Share of Se replaced by Te and the transverse speed of sound of PdPt3Se8 (R-3)

The task is to find the share of Se replaced by Te that brings the transverse speed of sound of PdPt3Se8 (R-3) to 1.633 km/s. A deviation of up to 0.003 km/s is accepted. We use MACE-MPA-0 in MACE. Only the settings 0, 37.5, 62.5, 87.5 and 100 % are available for runs.

We start at 62.5 %. The result is 1.646 km/s. This value is too high. With only one run, the direction is open. A second run at 100 % gives 1.627 km/s. A straight line through the last two runs reaches the target at about 88 %. The nearest available setting is 87.5 %. It gives 1.635 km/s. The result lies within the tolerance. No further runs are needed.